At which biaxial strain in the (001) plane does the electron mean free path at 300 K of Cu (fcc) come to 40.79 nm, to within 0.05 nm? Calculations with r2SCAN in the unnamed code are used to find out. Runs are limited to -2.25, -1.5, -0.75 and 0 %.

At 0 %, the calculated value is 39.67 nm. The first run used a setting at one end of the range, and its result was too low. Only settings on one side of it remain, so -1.5 % is run next. It gives 40.47 nm. A linear estimate from the last two points puts the target near -2.10 %. The run at -2.25 %, the closest available setting, gives 40.76 nm. This is within the tolerance, and the search ends.